### A search among crystals that contain titanium for a crystal with a given formation energy

The formation energy of 12 crystals that contain titanium is to be calculated with r2SCAN in VASP, one candidate at a time, until one meets −1.52 eV/atom within 0.10 eV/atom.

Values of the mean nearest-neighbour distance from earlier calculations are available for all candidates and appear in the table that follows.

```
candidate  structure  mean nearest-neighbour distance (Å)
BaTiGaIr       F-43m                               2.9368
Hf4Ti2CN5      P-3m1                               2.2102
TiTa4Ru5      P4/mmm                               2.7085
Ti2AlCu       P2_1/m                               2.6244
TiV2W3N6        Imm2                               2.1220
HfTiS4          Cmmm                               2.4396
BaSrTi2O6      Fm-3m                               2.1456
TiSnPb2O6      Fm-3m                               2.1387
LuScTi2O7       C2/c                               1.8876
HfTi2N3         C2/m                               2.1183
HfTiO4        I4_1md                               1.9726
TiPt          P4/nmm                               2.6030
```

The choice of candidates was guided by earlier results for crystals that contain titanium, in which a larger mean nearest-neighbour distance mostly came with a higher formation energy.

For the first candidate, Ti2AlCu, the calculation gives −0.22 eV/atom.

To bring the result down, we choose a crystal with a smaller mean nearest-neighbour distance, Hf4Ti2CN5 at 2.2102 Å, which gives −1.71 eV/atom.

Since the result lies below the target, we turn to a crystal with a larger mean nearest-neighbour distance, namely HfTiS4 (2.4396 Å), which yields −1.54 eV/atom.

This crystal therefore meets the target of −1.52 eV/atom, which completes the search after three runs.